### Which pressure gives InAlSb2 (P-4m2) the wanted mean nearest-neighbour distance

At which pressure does InAlSb2 (P-4m2) have a mean nearest-neighbour distance of 2.60 Å, within 0.01 Å? The calculations below, done with r2SCAN+D3(BJ) in GPAW 26.7.0, answer this. Runs are possible only at 0, 2, 4 and 8 GPa.

Run one, at 0 GPa: 2.71 Å. The value so far is too high. Since pressure usually brings the atoms closer together, the next run was 4 GPa, which gave 2.65 Å. From a straight line through the last two points, the target falls at about 7.3 GPa. At 8 GPa, the nearest setting, the result is 2.60 Å. This meets the target of 2.60 Å within the tolerance, and the search stops after three runs.